## Search over share of Ti replaced by Ge for a chosen mean nearest-neighbour distance of TiO2 (P6_3/mmc)

Question: at which share of Ti replaced by Ge does the mean nearest-neighbour distance of TiO2 (P6_3/mmc) reach 1.717 Å, within 0.004 Å? Answered with PBEsol calculations in VASP. Only the settings 0, 25, 50, 75 and 100 % are open for runs.

Initial setting 0 % gives 1.806 Å. First run at an extreme setting: the value is too high. All remaining settings lie on one side of it. Next is 50 %, with a result of 1.748 Å. A straight line through the last two runs reaches the target at about 77 %. Nearest available setting: 75 %, giving 1.731 Å. The last two points put the target near 96 % on a straight line. Run at 100 %, the nearest available, gives 1.719 Å. That is near enough to 1.717 Å, so the search ends after four runs.